The task is to find the strain along [11-20] under uniaxial stress at which NiPdAs (P-62m) has a density of 9.55 g/cm³, within 0.01 g/cm³. Each trial is a PET-MAD-S 1.6 calculation in UPET 0.3.1. Runs are available at 0, +1.2, +2.4 and +3.6 % only, so the answer must be sought among these settings.

At 0 % the calculation gives 9.61 g/cm³.

Our value is too high at this stage. Since stretching a crystal usually lowers its density, the next setting to try is +2.4 %, and it gives 9.55 g/cm³.

That result is close enough to the target of 9.55 g/cm³, and the search ends after two runs.